Search among crystals that contain silicon for a target minimum optical phonon frequency

Which of 11 crystals that contain silicon has a minimum optical phonon frequency of 65.70 cm⁻¹, within 8.00 cm⁻¹, is determined with optB88-vdW in VASP 6.6.1, the minimum optical phonon frequency being calculated for one candidate at a time.

Earlier calculations give the following values of the bulk modulus for the candidates.

\begin{tabular}{lrr}
\hline
candidate & structure & bulk modulus (GPa) \\
\hline
SiSn & wurtzite & 55.4 \\
HfPtSi & half-Heusler & 162.0 \\
TaNiSi & half-Heusler & 185.5 \\
TiPtSi & half-Heusler & 164.5 \\
ZrPtSi & half-Heusler & 154.3 \\
SiGe & wurtzite & 73.5 \\
MnAlCoSi & F-43m & 205.2 \\
WSiGe & I4mm & 186.1 \\
SiC & wurtzite & 211.7 \\
NbNiSi & half-Heusler & 175.1 \\
CoSi2 & fluorite & 170.1 \\
\hline
\end{tabular}

The choice is guided by earlier results for crystals that contain silicon, in which those with a higher bulk modulus mostly have a higher minimum optical phonon frequency.

As the first candidate, HfPtSi is calculated, and its minimum optical phonon frequency comes out as 176.52 cm⁻¹. As the value is too high, SiGe is calculated next, its bulk modulus being lower at 73.5 GPa. The result is 67.62 cm⁻¹. With this result, the search is concluded. This crystal meets the target.